**Rb2Se (antifluorite): adjusting share of Se replaced by Te to reach a chosen longitudinal speed of sound**

The question here is which share of Se replaced by Te gives Rb2Se (antifluorite) a longitudinal speed of sound of 2.64 km/s, within 0.01 km/s. We calculate the longitudinal speed of sound with PBEsol, using VASP 6.6.1. Our runs are limited to the settings 0, 33.3, 66.7 and 100 %.

We begin with a run at 0 %, which gives 2.74 km/s. I start at one end of the range, and the result is too high. This leaves settings on one side only. With 33.3 %, the value becomes 2.64 km/s. The result falls within the tolerance, so no further run is needed.